**Cu2O (Pn-3m): density against pressure**

Which pressure brings the density of Cu2O (Pn-3m) to 6.8 g/cm³? We accept results within 0.1 g/cm³. Each run is done with GPAW at the r2SCAN level. Only the settings 0, 4, 8, 12 and 16 GPa are available for runs.

At 0 GPa, the first calculation gives 6.1 g/cm³. So far the result is too low. From physics, pressure raises the density. The next setting is chosen on the side this points to. 4 GPa gives 6.3 g/cm³. Not far enough yet. Continuing in the same direction, we try 8 GPa. This gives 6.5 g/cm³. Right direction, too short a step. A run at 12 GPa gives 6.6 g/cm³. Drawing a straight line through the last two results gives about 20.0 GPa. The next run is at 16 GPa, the nearest option. The result is 6.8 g/cm³. This matches 6.8 g/cm³ within the tolerance. No further runs are needed.